Locating a target elastic constant C11 within crystals of space group P-31m

Among 10 crystals of space group P-31m, a crystal with an elastic constant C11 of 262.45 GPa (tolerance 8.00 GPa) is sought. Each candidate is calculated separately with PBE in VASP.

The candidates and their mean nearest-neighbour distance, as obtained in earlier calculations:

| candidate | mean nearest-neighbour distance (Å) |
|---|---|
| BaNb2O6 | 2.084 |
| SrAs2O6 | 1.946 |
| CdAs2O6 | 1.921 |
| Li2SnF6 | 2.021 |
| Hg2SnF6 | 2.367 |
| PbAs2O6 | 1.952 |
| PdAs2O6 | 1.915 |
| PbSb2O6 | 2.089 |
| MnAs2O6 | 1.908 |
| CaAs2O6 | 1.927 |

For crystals of space group P-31m, earlier results indicate that mean nearest-neighbour distance and elastic constant C11 mostly move in opposite directions: a larger mean nearest-neighbour distance goes with a lower elastic constant C11. This relation is used to select candidates.

1. The search begins with CaAs2O6, which gives 285.10 GPa.
2. Since the value exceeds the target, the search moves to a larger mean nearest-neighbour distance. PbAs2O6, at 1.952 Å, gives 251.95 GPa.
3. Since the value falls short of the target, the search moves to a smaller mean nearest-neighbour distance. SrAs2O6, at 1.946 Å, gives 259.29 GPa.

The result agrees with the target of 262.45 GPa within the tolerance. This crystal is therefore the one sought, found after three runs.